### Which biaxial strain in the (001) plane brings Mg2GeO4 (I-42d) to the desired volume per atom

I looked for the biaxial strain in the (001) plane at which Mg2GeO4 (I-42d) has a volume per atom of 12.271 Å³, allowing 0.040 Å³ either way, using PBEsol in VASP 6.6.1. Please keep in mind that the runs are restricted to -3, -1.5, 0, +1.5 and +3 %.

I began at 0 %, which gave 12.078 Å³.

With the result too low, I relied on the fact that stretching a crystal usually gives it more volume. That points towards +3 %, which gave 12.449 Å³.

A linear estimate based on the last two runs gives about +1.6 %, so I took the nearest available setting, +1.5 %. It gave 12.270 Å³.

The target is therefore reached at +1.5 %, where the value is 12.270 Å³. This required three runs.

Below is a table of all the runs mentioned, kept in their original order.

| strain (%) | volume per atom (Å³) |
|---|---|
| 0 | 12.078 |
| 3 | 12.449 |
| 1.5 | 12.270 |